Finding a target band gap among crystals of space group P-3m1 that contain sulfur

Among 10 crystals of space group P-3m1 that contain sulfur, we seek one whose band gap is 1.5 eV, to within 0.1 eV. Runs in GPAW 26.7.0 with PBE+D3(BJ) give the band gap candidate by candidate.

Earlier calculations supply the volumes per atom listed here for all candidates.

| candidate | volume per atom (Å³) |
|---|---|
| Y2SeS2 | 31.9 |
| WMoS4 | 17.3 |
| Sc2SeS2 | 27.0 |
| PtSeS | 18.5 |
| HfSn2S6 | 22.2 |
| VSeS | 18.0 |
| TiSn2S6 | 21.1 |
| ZrSn2S6 | 22.1 |
| TaNbS4 | 18.4 |
| TaSnS4 | 20.4 |

The choice follows a trend seen in earlier results for crystals of space group P-3m1 that contain sulfur. Those with a larger volume per atom mostly have a larger band gap.

1. The search begins with PtSeS, whose band gap is 0.0 eV.
2. The result stays under the target. The next candidate, Y2SeS2, has a larger volume per atom (31.9 Å³) and gives 1.5 eV.

This crystal is the one the search looks for, and the search ends after two runs.